The task is to find, among 10 crystals of three elements, one whose band gap equals 1.74 eV within 0.20 eV. Calculations with HSE06 in PySCF are done one candidate at a time. The geometries were not relaxed with the same method. They had been relaxed with PBEsol in advance. For every candidate, the mean atomic mass is already known. The table lists it.

```
candidate     structure  mean atomic mass (u)
GeSnTe2              Cm                 111.6
ZrPdSn     half-Heusler                 105.5
Al3InP4            Amm2                  40.0
ScBN2              P3m1                  20.9
BAsO4               I-4                  25.0
Hg4TeSe3          P-43m                 145.9
BNO4                I-4                  14.8
KZnSb            P6_3mc                  75.4
CdHg3S4           P-43m                 105.3
AlIn2Sb3           P3m1                 103.7
```

Earlier results suggest a rule that holds for crystals of three elements. Where the mean atomic mass is higher, the band gap is mostly smaller. We follow this rule in choosing candidates.

The first candidate is Hg4TeSe3. Its band gap comes out as 0.00 eV. This is too low. The next candidate should have a lower mean atomic mass. We take GeSnTe2, with a mean atomic mass of 111.6 u. It gives 0.22 eV. The value is too low. A lower mean atomic mass is called for, so KZnSb comes next (75.4 u). The result is 0.89 eV. Drawing a straight line through the last two points, we expect the target at a mean atomic mass of roughly 29.5 u. We take BAsO4 (25.0 u), the nearest remaining. The result is 6.30 eV. This is too high. The next candidate should have a higher mean atomic mass. We take Al3InP4, with a mean atomic mass of 40.0 u. It gives 2.11 eV. This search closes without a result after five runs. Its guiding rule and the values found so far point to a mean atomic mass above 40.0 u and below 75.4 u. No candidate left untried lies in that window. The best approach was 2.11 eV, for Al3InP4.